**Searching crystals of three elements for a wanted transverse speed of sound**

Among 13 crystals of three elements, I'm looking for one whose transverse speed of sound comes to 3.880 km/s, within 0.100 km/s. Method: PET-OMat-S in UPET 0.3.1, one candidate per run.

Here is the mean nearest-neighbour distance for each candidate, taken from earlier calculations.

```
candidate           mean nearest-neighbour distance (Å)
CoNi4Si10 (I4/mmm)                                 2.33
PdPt3Si4 (Cc)                                      2.44
CoCu4O5 (P3m1)                                     1.96
HgPdSi2 (Cmcm)                                     2.57
LiAgSe (P2_1)                                      2.67
Ti2VSi (P4/mmm)                                    2.69
MoSnS4 (Cmmm)                                      2.45
VMo7C4 (P3m1)                                      2.09
In4NiCu7 (P-3m1)                                   2.64
Fe3NiB2 (Cmcm)                                     2.13
FeBC (P6_3mc)                                      1.75
HfTaGa4 (Pmmm)                                     2.65
BaAg2Se2 (I4/mmm)                                  2.93
```

The choice leans on earlier results for crystals of three elements, where a larger mean nearest-neighbour distance has mostly meant a lower transverse speed of sound. The first run is for HfTaGa4: 2.297 km/s. The result is below the target, so the next candidate should have a smaller mean nearest-neighbour distance. VMo7C4 has 2.09 Å and comes out at 3.932 km/s. This crystal fits the target of 3.880 km/s. The search ends here.